Finding the biaxial strain in the (100) plane that gives SnO2 (rutile) the wanted minimum direct gap

At what biaxial strain in the (100) plane does the minimum direct gap of SnO2 (rutile) come to 1.55 eV, within 0.03 eV? This is settled by calculations with FLEUR using LDA. The crystal structures used here had previously been relaxed with HSE06. It should be kept in mind that the available settings are limited to -3.6, -2.4, -1.2 and 0 %.

The opening run is made at 0 % and returns 1.03 eV. A value that is too low at the very end of the range leaves only the settings on one side to be tried, and the search accordingly moved to -2.4 %, where the result was 1.35 eV.

The last two results, joined by a straight line, point to a setting of about -3.9 %. The nearest one, -3.6 %, gives 1.56 eV. As this result falls within the tolerance around the target of 1.55 eV, the search stopped at this point.